# The lattice parameter a of In2Cu2TeS3 (C2) as a function of pressure

At which pressure does the lattice parameter a of In2Cu2TeS3 (C2) come to 12.781 Å, within 0.010 Å? We answer this with calculations using HSE06 in VASP 6.6.1. Calculations were possible only at 0, 1, 2, 3 and 4 GPa.

At 0 GPa, the first calculation gives 12.875 Å. The value so far is too high. Since pressure usually shortens the lattice parameters, the next setting should lie on the side that corrects this, so we try 2 GPa, which gives 12.731 Å. A straight line through the last two runs reaches the target at about 1.3 GPa. The nearest available setting is 1 GPa, which gives 12.787 Å. That is close enough to the target of 12.781 Å, and the search stops after three runs.

For reference, every run from this section is collected in the following table, in the order it was carried out.

```json
[
  {"pressure (GPa)": 0, "a (Å)": 12.875},
  {"pressure (GPa)": 2, "a (Å)": 12.731},
  {"pressure (GPa)": 1, "a (Å)": 12.787}
]
```